Finding the biaxial strain in the (001) plane that gives TiO2 (C2/m) a wanted in-plane stress

The task: find the biaxial strain in the (001) plane at which TiO2 (C2/m) has an in-plane stress of 5.12 GPa, to within 1.00 GPa. Each run is a PBEsol calculation in VASP. Keep in mind that runs can be done at -3, -1.5, +1.5 and +3 % and nowhere in between.

At -3 %, the first result is -11.18 GPa. The current value is too low. Since more stretching needs more tensile stress, we choose -1.5 %, and the result is -5.65 GPa. A linear estimate from the last two runs points to about +1.4 %, so we run at +1.5 %, the closest setting, and get 5.19 GPa. This is within the tolerance, so the search stops here.